The target is a band gap of 4.1 eV, with a tolerance of 0.1 eV, among 11 crystals that contain sulfur. Each candidate is calculated in turn with PBE+D3 in Quantum ESPRESSO. All structures were first relaxed with PBE+D3(BJ), and these relaxed structures were used here.

The following table lists the known mean atomic mass of each candidate.

| candidate | structure | mean atomic mass (u) |
|---|---|---|
| Al4TeSe2S | P3m1 | 53.19 |
| SO2 | Pmc2_1 | 21.35 |
| In2TeSeS | R3m | 93.65 |
| Bi4Sb4Te3Se3S6 | Pm | 106.75 |
| Te2S | C2 | 95.75 |
| In6Te2Se3S | Cm | 101.09 |
| In6TeSe3S2 | Cm | 93.13 |
| SiS2 | Ibam | 30.74 |
| SnSeS | C2/m | 76.58 |
| Bi2Sb2Te3S3 | R3m | 114.05 |
| Ga2SeS | P-6m2 | 62.62 |

Guided by earlier results for crystals that contain sulfur, the search assumes that a higher mean atomic mass mostly means a smaller band gap. The search begins with Al4TeSe2S, which gives 0.6 eV. Since the value is below the target, a candidate with a lower mean atomic mass is chosen: SO2, at 21.35 u. Its result is 4.1 eV. The search ends here, since this crystal meets the target of 4.1 eV.